**Crystals of the NiAs type that contain tin: screening by lattice parameter a**

Search among 11 crystals of the NiAs type that contain tin for a lattice parameter a of 3.87 Å, tolerance 0.02 Å. Each candidate run separately with r2SCAN in the unnamed plane-wave code. Mean atomic mass is already known for every candidate. Listed below.

```
candidate,mean atomic mass (u)
RhSn,110.81
SiSn,73.40
GaSn,94.22
PtSn,156.90
TiSn,83.29
IrSn,155.47
GeSn,95.67
NiSn,88.70
PdSn,112.56
AuSn,157.84
SnPb,162.95
```

For crystals of the NiAs type that contain tin, a higher mean atomic mass mostly goes with a larger lattice parameter a. That is from earlier results. We use it to pick the next candidate.

Started with RhSn. Got 3.91 Å. Over target, so lower mean atomic mass next. Candidate GeSn, mean atomic mass 95.67 u. Result: 4.01 Å. Result for GeSn went the wrong way. Mean atomic mass alone does not decide it. Continuing. Over target, so lower mean atomic mass next. Candidate SiSn, mean atomic mass 73.40 u. Result: 3.87 Å. That matches the target of 3.87 Å. This is the crystal we looked for.